Finding a crystal with a chosen maximum zone-centre phonon frequency without LO shift among crystals of three elements

Which of 10 crystals of three elements had a maximum zone-centre phonon frequency without LO shift of 683 cm⁻¹, within 30 cm⁻¹? To find out, we calculated the maximum zone-centre phonon frequency without LO shift of one candidate at a time, using PBE in VASP. Earlier calculations had given us the volume per atom for each candidate. The table below lists them.

```
candidate                  volume per atom (Å³)
LiSbSe2 (R-3m)                            23.46
Al4SbP3 (Amm2)                            22.98
TiSiO4 (I4_1md)                            9.35
Al2PN (Pmc2_1)                            15.00
WMoO6 (Fm-3m)                             13.97
SnSiO3 (cubic perovskite)                 10.22
NbCoRu2 (P4/mmm)                          13.87
MgNiBi (half-Heusler)                     20.59
In3As2P (P3m1)                            28.56
TiWN (P3m1)                               12.28
```

Our choice was guided by earlier results for crystals of three elements. In those, a larger volume per atom had mostly come with a lower maximum zone-centre phonon frequency without LO shift. As the first candidate we took In3As2P. The result was 292 cm⁻¹. The result was below the target. We therefore picked Al4SbP3, with a smaller volume per atom of 22.98 Å³, and got 418 cm⁻¹. A straight line through the last two results put the target at a volume per atom of about 11.24 Å³. Of the candidates left, SnSiO3 came nearest (10.22 Å³), and it gave 552 cm⁻¹. The last value was too low, so we looked for a smaller volume per atom. With 9.35 Å³, TiSiO4 fit, and it gave 849 cm⁻¹. After four runs, the search ended without finding the crystal. The results, together with the rule we followed, put its volume per atom between 9.35 Å³ and 10.22 Å³. None of the remaining candidates lay in that window. The nearest value we obtained was 552 cm⁻¹, for SnSiO3.